I want to know at what biaxial strain in the (001) plane the bulk modulus of SrS (rock salt) comes to 56.02 GPa, within 0.60 GPa, and I determine this from PBEsol calculations run in Quantum ESPRESSO 7.5. I can run the calculation at -1.5, -0.75, 0, +0.75 and +1.5 % and at no other setting.

The first run, at -1.5 %, gives 59.37 GPa. The first run was at the end of the setting range, and its value was too high. With only one direction left, I moved to 0 %, which gave 53.36 GPa. The straight line through the last two results meets the target at about -0.66 %. At -0.75 %, the closest setting, the result is 56.30 GPa. This is close enough to the target of 56.02 GPa, and the search ends after three runs.